Strain along [010] under uniaxial stress as a route to a target volume per atom in MgZn2CdO4 (Amm2)

The question here is the strain along [010] under uniaxial stress at which MgZn2CdO4 (Amm2) attains a volume per atom of 14.030 Å³, within 0.007 Å³, and it is answered by calculations with PBE in VASP 6.6.1. Runs could be performed at -0.75, 0, +0.75 and +1.5 % and at no other settings.

A first calculation at -0.75 % gives 13.982 Å³. Here the value was too low, and stretching a crystal usually gives it more volume. The next setting chosen on that basis was 0 %, giving 14.027 Å³. That result is within the tolerance, and no further runs were needed.